Finding the share of Cl replaced by Br at which LiCl (rock salt) reaches a given band gap

The band gap of LiCl (rock salt) depends on the share of Cl replaced by Br. We seek the setting that gives 5.935 eV, within 0.070 eV, using calculations with PBEsol in Quantum ESPRESSO. Only the settings 0, 25, 50, 75 and 100 % may be used for runs. Intermediate values are not accessible.

At 50 %, the initial run gives 5.540 eV. Because the value is too low and its dependence on the setting is not yet known, a second run follows at 100 %. It gives 4.977 eV. Drawing a straight line through the two most recent points, we expect the target at roughly 15 %. The closest setting we can use is 25 %. It gives 5.927 eV. The result therefore meets the target within the tolerance. In total, three runs were needed.

All of the runs described so far are summarised below in the order of their execution.

| share replaced (%) | band gap (eV) |
|---|---|
| 50 | 5.540 |
| 100 | 4.977 |
| 25 | 5.927 |